The aim is a volume per atom of 8.3 Å³ for LiF (rock salt), within 0.1 Å³, and the biaxial strain in the (111) plane needed for it is determined by calculation (PBEsol, VASP). For this question, results can be obtained at -2, -1, 0, +1 and +2 % only.

A first run was made at 0 %, giving 8.0 Å³. It is known that stretching a crystal usually gives it more volume. As the current value is too low, +1 % is chosen for the next run, and a value of 8.1 Å³ is obtained.

A linear estimate from the last two runs places the target near +3.0 %. The closest available setting is +2 %, where 8.3 Å³ was obtained. The value is accepted, since it falls within the tolerance of the target. The search ends after three runs.